We look for the biaxial strain in the (0001) plane that brings the minimum direct gap of KCaCO3F (P-6m2) to 6.12 eV, with a tolerance of 0.01 eV. Each run uses HSE06@PBE in GPAW. The structures come from an earlier relaxation with r2SCAN, not with the method used here. For this task, you pick your runs from -2, -1, 0, +1 and +2 % and from nothing else.

Run one uses 0 % and returns 6.19 eV. Too high, and with only one point you cannot tell the direction. The next run, at +1 %, gives 6.16 eV.

Drawing a straight line through the last two results puts the target near +2.3 %. The run at +2 %, the nearest setting, gives 6.12 eV. With this result the search is complete.